For LiNbO2 (P6_3/mmc), we seek the share of O replaced by S that brings the lattice parameter c to 12.9508 Å, allowing a deviation of 0.1000 Å. The values come from MACE 0.3.16 calculations with MACE-MPA-0+D3(BJ). Calculations are available at 0, 12.5, 50, 87.5 and 100 % and at no other settings.

The search opens with a run at 12.5 %, which gives 11.0053 Å. With only one value, and that one below the target, the direction of the next step is not yet known. A run at 0 % is therefore added, giving 10.5215 Å. Drawing a straight line through the two latest points, one expects the target at roughly 63 %. At 50 %, the nearest setting available, the calculation gives 12.5655 Å. Still short of the target after a step in the correct direction, the search continues at 87.5 %, which gives 12.6740 Å. The last step went in the right direction but not far enough, so the next run goes further, to 100 %. It gives 12.9690 Å. Here the result agrees with the target of 12.9508 Å to within the tolerance, and the search closes after five runs. If the runs are interpolated, the setting for exactly 12.9508 Å comes out at about 99.2 %.